GPAW 26.7.0 calculations with r2SCAN+D3(BJ) guide the search. The target is a density of 4.257 g/cm³ for Ga2TeS2 (I4_1md), within 0.010 g/cm³. We vary the biaxial strain in the (001) plane. Only a fixed set of settings is available: 0, +1.2, +2.4 and +3.6 %.

We begin with 0 %. This gives 4.330 g/cm³.

Our current result is too high. Because stretching a crystal usually lowers its density, we choose +1.2 % next. That run gives 4.256 g/cm³.

Target met: +1.2 % yields 4.256 g/cm³. This takes two runs.

Between the runs, exactly 4.257 g/cm³ lies at about +1.18 %.